Using r2SCAN in the unnamed plane-wave code, candidates from 8 crystals that contain nitrogen are calculated one after the other until one has a density within 0.30 g/cm³ of 6.23 g/cm³.

Known mean atomic mass for all candidates:

```
candidate         mean atomic mass (u)
Ge3Sn3N8 (P-6)                      49
YAlGa2N4 (R3m)                      39
HfTaN2 (Amm2)                       97
InN (Pa-3)                          64
Al2PN (P3m1)                        25
SnPN3 (Amm2)                        38
Ru2Mo3N5 (P-6m2)                    56
CrWN2 (P-3m1)                       66
```

Among crystals that contain nitrogen, a higher mean atomic mass has mostly gone with a higher density in earlier results, so the choice is made with that in mind. First candidate: SnPN3, with a density of 4.64 g/cm³. The result lies below the target, so the search moves to a higher mean atomic mass. YAlGa2N4, at 39 u, gives 6.22 g/cm³. That matches the target within tolerance, and the search ends with this crystal.